Target: a density of 5.03 g/cm³ for ZnSiN2 (R3m), within 0.01 g/cm³. Variable: pressure. Method: PET-OMAD-S+D3(BJ) in UPET. Runs are possible only at the following settings: 0, 3, 6 and 9 GPa.

The search starts at 0 GPa, which gives 4.92 g/cm³. With the result too low, the search turns to the side indicated by physics: pressure raises the density. Accordingly, 3 GPa is run next and returns 4.99 g/cm³. A straight line through the two latest results gives about 4.7 GPa. The nearest setting that can be used is 6 GPa. It gives 5.06 g/cm³. The search stops here without success. 5.03 g/cm³ falls between the results for 3 GPa and 6 GPa, which are adjacent settings, and neither comes within the tolerance. The nearest value, 5.06 g/cm³, belongs to 6 GPa. Interpolating linearly gives about 4.7 GPa for the target.

Below, the complete sequence of runs is given as a table, from first to last.

| pressure (GPa) | density (g/cm³) |
|---|---|
| 0 | 4.92 |
| 3 | 4.99 |
| 6 | 5.06 |